I need the biaxial strain in the (0001) plane at which Ga3InTeSe3 (P3m1) has a density of 5.305 g/cm³, with a tolerance of 0.009 g/cm³. To find it I ran PBE+D3(BJ) calculations in GPAW at several settings. My runs are limited to 0, +1, +2 and +3 %.

At +3 % the result is 5.125 g/cm³. Status: the value is too low. From physics, stretching a crystal usually lowers its density. I therefore ran +2 % next, which returned 5.185 g/cm³. The straight line through the last two results meets the target at about 0.0 %. At 0 %, the closest setting, the result is 5.304 g/cm³. This value is acceptable, and I stopped the search.